Our question: at what pressure does the lattice parameter c of LaLuMgO4 (Aem2) reach 11.91 Å, within 0.01 Å? We answer it with r2SCAN calculations in VASP 6.6.1. Runs are possible at 0, 2, 4 and 6 GPa, and at no other setting.

We start at 2 GPa. The result is 11.86 Å.

We are too low at the moment. Recall that pressure usually shortens the lattice parameters. This points us to 0 GPa, which gives 11.91 Å.

That is within the tolerance, so the search ends.